# Finding a target electron affinity among films that contain cadmium

The question here was which of the 14 films that contain cadmium reaches an electron affinity of 4.41 eV to within 0.04 eV. I used LDA in VASP and calculated the candidates one after the other. All structures were taken from an earlier relaxation with r2SCAN. The following table shows the band gap of the candidates, as known from earlier calculations.

| candidate | crystal structure | film | band gap (eV) |
|---|---|---|---|
| NaCdSb(010) | Pnma | 11.8 Å | 0.19 |
| CdTe(11-20) | wurtzite | 9.2 Å | 1.50 |
| CdGeAs2(110) | I-42d | 8.4 Å | 0.59 |
| MgCdTe2(11-20) | P3m1 | 6.9 Å | 2.03 |
| Cd5Te4Se(100) | I-4m2 | 9.1 Å | 1.18 |
| ZnCd2Te2Se(010) | Imm2 | 8.8 Å | 1.02 |
| CdPb4Te4S(11-20) | R3m | 8.8 Å | 0.94 |
| Cd3Te2Se(010) | Imm2 | 20.2 Å | 0.72 |
| Zn2CdSe3(11-20) | P3m1 | 6.1 Å | 1.61 |
| MgCdSe2(11-20) | R-3m | 3.9 Å | 1.18 |
| CdSnAs2(11-20) | R-3m | 4.0 Å | 1.17 |
| CsCdBr3(10-10) | P6_3/mmc | 6.6 Å | 3.04 |
| Cd2TeSe(110) | Pmn2_1 | 8.0 Å | 0.91 |
| CdHgTeSe(11-20) | P3m1 | 9.1 Å | 0.93 |

My choice was guided by a trend in earlier results for films that contain cadmium: those with a larger band gap mostly have a smaller electron affinity.

My first calculation was for Cd3Te2Se(010), with a result of 4.78 eV.

The value was too high. I therefore picked Cd5Te4Se(100), with a larger band gap of 1.18 eV, and got 4.34 eV.

Using the last two results for a linear estimate, I expected the target at a band gap of about 1.11 eV. Among the remaining crystals, CdSnAs2(11-20) with 1.17 eV was the nearest, and its result was 4.22 eV.

The result of CdSnAs2(11-20) went against the trend I had assumed, which means the band gap does not explain everything. I continued with the remaining candidates. Since the result was below the target, I moved to a smaller band gap and tried Cd2TeSe(110) (0.91 eV), which gave 4.69 eV.

From a linear estimate based on the last two results, the target should lie near a band gap of 1.06 eV. The closest remaining candidate was ZnCd2Te2Se(010), at 1.02 eV, which gave 4.41 eV.

That meets the target of 4.41 eV within the tolerance, so this is the crystal I wanted, found after five runs.